# Finding the thickness of a film with (010) faces that gives ZnCd3Se3S (Cm) a chosen band gap

For ZnCd3Se3S (Cm), the task is to find the thickness of a film with (010) faces at which the band gap equals 2.6 eV to within 0.1 eV. The runs below are WC calculations done in SIESTA 5.4.2. For the structure relaxation, PBEsol was used, which is not the method behind the values shown here. The set of allowed settings is limited to 4.2, 6.2, 8.3 and 10.4 Å.

We start at 10.4 Å. This gives 1.7 eV. The first run used a setting at one end of the range, and its value came out too low. Only settings on one side remain, so the next run uses 6.2 Å. It gives 2.1 eV.

We are closer now, but not yet there. Going further in the same direction, to 4.2 Å, yields 2.6 eV. That is close enough to 2.6 eV, and no further runs are needed.